A crystal with the wanted minimum direct gap among crystals that contain magnesium

We look for a crystal among 13 crystals that contain magnesium with a minimum direct gap of 2.7 eV, to within 0.1 eV. Each run covers one candidate, with LDA in VASP. The crystal structures were relaxed beforehand with PBE. Each candidate's mean atomic mass is known beforehand:

| candidate | structure | mean atomic mass (u) |
|---|---|---|
| MgSc2PbO6 | P-6m2 | 41.7 |
| MgPbSeS | R3m | 85.6 |
| Cs2Mg3SeN2 | P6/mmm | 55.7 |
| MgSeO4 | Cmcm | 27.9 |
| MgTe | zinc blende | 76.0 |
| Mg4CBr4 | I4/mmm | 47.6 |
| MgTi2O5 | Cmcm | 25.0 |
| MgBe3O4 | P3m1 | 14.4 |
| MgCd5Te3S3 | Pm | 88.8 |
| MgHfO3 | Cmce | 50.2 |
| MgSnO3 | R-3 | 38.2 |
| MgZnO2 | Cm | 30.4 |
| MgZnSe2 | P6_3mc | 61.9 |

Among crystals that contain magnesium, a higher mean atomic mass has mostly gone with a smaller minimum direct gap in earlier results, and the choice follows this. The first calculation, for MgPbSeS, gives 2.0 eV. The result is below the target, so the next candidate has a lower mean atomic mass. MgZnSe2, at 61.9 u, gives 1.3 eV. MgZnSe2 breaks the rule of thumb, moving the result away from the target. So mean atomic mass is not all that counts, and the search goes on. Since the value is too low, we pick MgSnO3, whose mean atomic mass is lower at 38.2 u. The result is 2.7 eV. At 2.7 eV, MgSnO3 meets the target after three runs.